# Finding a wanted substitution energy within lead-doped crystals

Which of 12 lead-doped crystals has a substitution energy of 2.41 eV, within 0.10 eV? To answer this, PET-OMat-S calculations in UPET were run for one candidate at a time. The change in volume per atom of each candidate was known from earlier calculations and is listed below.

```json
[
  {"candidate": "Ga2SbP", "crystal structure": "P3m1", "defect": "Pb-doped, cell of 36 atoms", "change in volume (%)": 2.279},
  {"candidate": "Al3InN4", "crystal structure": "Pm-3m", "defect": "Pb-doped, cell of 32 atoms", "change in volume (%)": 1.908},
  {"candidate": "LaYAl2O6", "crystal structure": "R32", "defect": "Pb-doped, cell of 40 atoms", "change in volume (%)": 5.418},
  {"candidate": "Ba4Bi3", "crystal structure": "I-43d", "defect": "Pb-doped, cell of 28 atoms", "change in volume (%)": 0.295},
  {"candidate": "Cu2Sb", "crystal structure": "P4/nmm", "defect": "Pb-doped, cell of 24 atoms", "change in volume (%)": 0.820},
  {"candidate": "AlGa5Sb3As3", "crystal structure": "R3", "defect": "Pb-doped, cell of 24 atoms", "change in volume (%)": 3.163},
  {"candidate": "Nb6AlGa", "crystal structure": "Pm-3", "defect": "Pb-doped, cell of 32 atoms", "change in volume (%)": 1.464},
  {"candidate": "GaInSb2", "crystal structure": "P3m1", "defect": "Pb-doped, cell of 36 atoms", "change in volume (%)": 0.939},
  {"candidate": "Ba2NaLiH6", "crystal structure": "Fm-3m", "defect": "Pb-doped, cell of 40 atoms", "change in volume (%)": 3.712},
  {"candidate": "AlGa3O6", "crystal structure": "Cm", "defect": "Pb-doped, cell of 30 atoms", "change in volume (%)": 4.938},
  {"candidate": "AlRu", "crystal structure": "CsCl type", "defect": "Pb-doped, cell of 32 atoms", "change in volume (%)": 2.684},
  {"candidate": "GaInSbP", "crystal structure": "R3m", "defect": "Pb-doped, cell of 28 atoms", "change in volume (%)": 1.262}
]
```

Earlier data on lead-doped crystals linked a larger change in volume per atom with a higher substitution energy in most cases. This relation, limited to lead-doped crystals, directed the search.

The first candidate was Pb-doped Nb6AlGa, with a calculated substitution energy of 1.08 eV. Since the value fell short of the target, Pb-doped AlRu was chosen for its larger change in volume per atom of 2.684 %. Its result was 2.45 eV. With this result inside the tolerance, the crystal was identified and no further candidates were examined. The search used two runs.